Searching crystals that contain magnesium for a set formation energy

We searched 15 crystals that contain magnesium for a formation energy of -2.023 eV/atom within 0.100 eV/atom, running MACE-MPA-0 in MACE 0.3.16 on one candidate at a time.

The table below lists the mean nearest-neighbour distance of each candidate from earlier calculations.

| candidate | mean nearest-neighbour distance (Å) |
|---|---|
| MgFeCo2 (P4/mmm) | 2.500 |
| SrMgTi2O6 (I-42m) | 2.054 |
| BaMgGa4 (Pmmm) | 2.741 |
| BaMgSn2O6 (P4/mmm) | 2.211 |
| MgZn2CdO4 (P1) | 2.002 |
| Mg3SnO4 (Cmmm) | 2.183 |
| Mg2ZnSe2S (I-4m2) | 2.496 |
| MgSnSb2 (Ima2) | 2.992 |
| MgZrAl2O6 (P4/mmm) | 1.969 |
| Li4MgHg3 (Im-3m) | 2.877 |
| MgMoN2 (P6_3/mmc) | 2.160 |
| Mg4As2Te (P4/mmm) | 2.781 |
| Mg2Zn3CdO6 (P31m) | 2.005 |
| Mg3Zn4CdS8 (Pm) | 2.394 |
| MgCd2Te3 (Pm) | 2.848 |

Among crystals that contain magnesium, earlier results had shown that the formation energy was mostly higher where the mean nearest-neighbour distance was larger. We used this to pick candidates. First, Mg3Zn4CdS8 was calculated and gave -1.008 eV/atom. Too high: the next choice was SrMgTi2O6, whose mean nearest-neighbour distance was smaller at 2.054 Å. The result was -3.074 eV/atom. The linear estimate pointed to a mean nearest-neighbour distance of about 2.227 Å. Among the remaining candidates, BaMgSn2O6 was nearest with 2.211 Å, and it gave -1.960 eV/atom. This was the crystal the search had been looking for, found after three runs.